For LiAlO2 (P4_12_12), we vary the biaxial strain in the (001) plane and calculate the band gap with PBEsol in VASP until it meets 4.573 eV, within 0.010 eV. The available runs cover -1.6, -0.8, 0, +0.8 and +1.6 % and no other settings.

The search begins at 0 %, with a result of 4.628 eV.

This is too high, and one run does not show which way to move, so the second run goes to +1.6 %. It gives 4.514 eV.

A straight line through the two latest results meets the target near +0.77 %, so the next run uses +0.8 % and returns 4.573 eV.

That is within the tolerance, which ends the search after three runs.

The following table collects every run from this report in the order of execution.

| strain (%) | band gap (eV) |
|---|---|
| 0 | 4.628 |
| 1.6 | 4.514 |
| 0.8 | 4.573 |